Sought among 10 crystals that contain yttrium: an elastic constant C44 of 25 GPa, within 2 GPa. Candidates are calculated one at a time with PET-OMat-S in UPET.

Each candidate's mean nearest-neighbour distance is already known from earlier calculations:

| candidate | structure | mean nearest-neighbour distance (Å) |
|---|---|---|
| Y2MgSiS6 | P-6m2 | 2.46 |
| LiYTa | P6_3/mmc | 2.82 |
| YGaIn2O6 | P-6m2 | 2.10 |
| YInAg | I4mm | 3.05 |
| Y3Sc2Al2N7 | R3m | 2.26 |
| CaYFe2O5 | P4/mmm | 2.11 |
| YBi | rock salt | 3.17 |
| Y3Sc2GaN6 | P3m1 | 2.32 |
| YAu3 | Cu3Au type | 3.08 |
| YCd4PO4 | P4/mmm | 2.35 |

Among crystals that contain yttrium, those with a larger mean nearest-neighbour distance have mostly had a lower elastic constant C44 in earlier results, which guides the search.

First candidate: YAu3, 8 GPa. Below the target, so a smaller mean nearest-neighbour distance is tried next. LiYTa, at 2.82 Å, gives 16 GPa. Linear estimate for mean nearest-neighbour distance: about 2.53 Å. Next Y2MgSiS6, the nearest remaining at 2.46 Å: 21 GPa. A straight line through the last two results gives a mean nearest-neighbour distance of about 2.17 Å. The nearest candidate left, CaYFe2O5 with 2.11 Å, gives 34 GPa. A straight line through the last two results puts the target at a mean nearest-neighbour distance of about 2.35 Å. Nearest among those left is YCd4PO4 (2.35 Å), giving 25 GPa. This crystal is the one looked for, and the search ends here.